At which biaxial strain in the (100) plane does the strain normal to the plane of FeCoNi2 (Pmm2) come to 1.4 %, within 0.3 %? This was determined from MACE-MPA-0 calculations in MACE 0.3.16. The available settings are limited to -2.4, -1.2, +1.2 and +2.4 %.

The first run, at -2.4 %, gives 2.7 %. The value so far is too high. Since a crystal that is stretched in a plane usually gets thinner across it, the next run uses +1.2 %, which gives -1.4 %. A straight line through the last two runs reaches the target at about -1.3 %. The nearest available setting is -1.2 %, which gives 1.4 %. That lies within the tolerance, and no further runs were needed.